This experiment searches 11 crystals of space group Cc that contain sulfur for a band gap of 2.78 eV, with a tolerance of 0.09 eV. The band gap of each candidate is obtained separately with PBE in Quantum ESPRESSO. For each candidate, the volume per atom is already available from previous calculations, as follows.

| candidate | volume per atom (Å³) |
|---|---|
| BaSeS | 32.153 |
| In2S3 | 28.072 |
| InHgAsS3 | 26.560 |
| Hg4GeS6 | 25.219 |
| Ga2S3 | 22.861 |
| NaHgAsS3 | 24.860 |
| AgHgAsS3 | 23.585 |
| Al2S3 | 22.483 |
| SrLiB3S6 | 21.790 |
| BaLiB3S6 | 23.295 |
| Cd3Se2S | 28.547 |

Within crystals of space group Cc that contain sulfur, the volume per atom and the band gap have so far tended to move in opposite directions, those with a larger volume per atom mostly having a smaller band gap. This informs the selection. Candidate 1: In2S3. Result: 1.01 eV. The result falls short of the target. The next candidate therefore has a smaller volume per atom: SrLiB3S6 (21.790 Å³), which gives 2.89 eV. The last two results, taken on a straight line, point to a volume per atom of about 22.158 Å³. The next candidate is therefore Al2S3 (22.483 Å³), giving 2.80 eV. That identifies the crystal in question, and the search stops here.